# Search over pressure for a target lattice parameter a in MgB2 (P6/mmm)

Calculations with PBE in VASP determine at which pressure the lattice parameter a of MgB2 (P6/mmm) comes to 3.0672 Å within 0.0030 Å. The available settings are limited to 0, 3, 6 and 9 GPa.

The search begins at 3 GPa, which gives 3.0598 Å. The current value is too low. Since pressure usually shortens the lattice parameters, the next run uses 0 GPa and gives 3.0760 Å. The search ends without a match. The neighbouring settings 0 GPa and 3 GPa bracket the target of 3.0672 Å, yet both results lie outside the tolerance. 3 GPa comes closest, at 3.0598 Å, and a straight line between the two results crosses the target near 1.6 GPa.